## Locating a target defect formation energy among chromium vacancies

The question here is which of 8 chromium vacancies has a defect formation energy of 4.149 eV, within 0.100 eV. The defect formation energy is calculated with PBE in VASP, one candidate at a time.

The table below lists the maximum shift of a host atom of each candidate, taken from earlier calculations.

```
candidate  crystal structure                                                               defect  max. shift of a host atom (Å)
TaCrO4                  Cmmm  Cr vacancy, −3% biaxial strain in the (001) plane, cell of 23 atoms                           0.33
CrAuO2                  R-3m                                         Cr vacancy, cell of 27 atoms                           0.26
NbCrN                 P4/nmm                                         Cr vacancy, cell of 23 atoms                           0.05
ZrHfCrN3                P3m1                                         Cr vacancy, cell of 23 atoms                           0.10
CrSi2                 P6_222                                         Cr vacancy, cell of 26 atoms                           0.08
KCrS2                   R-3m                                         Cr vacancy, cell of 27 atoms                           0.29
NbCr2            cubic Laves                                         Cr vacancy, cell of 23 atoms                           0.07
LaCrO3                  R-3c                                         Cr vacancy, cell of 29 atoms                           0.23
```

Since earlier results for chromium vacancies show that a larger maximum shift of a host atom mostly goes with a higher defect formation energy, this trend serves as a guide in the search.

The first candidate is the Cr vacancy in CrSi2, and its defect formation energy comes out as 1.677 eV. The value lies below the target, so the next candidate should have a larger maximum shift of a host atom. We choose the Cr vacancy in KCrS2 (0.29 Å) and obtain 3.778 eV. From a linear estimate based on the last two candidates, a maximum shift of a host atom of about 0.33 Å should meet the target. The nearest remaining crystal is the Cr vacancy in TaCrO4, with 0.33 Å, and its result is 4.737 eV. A search of this kind can end without a result, and this one did. The rule that steered the search, together with the values already obtained, places the wanted maximum shift of a host atom between 0.29 Å and 0.33 Å. None of the remaining candidates lies in that interval, and the closest result, 3.778 eV, belonged to the Cr vacancy in KCrS2.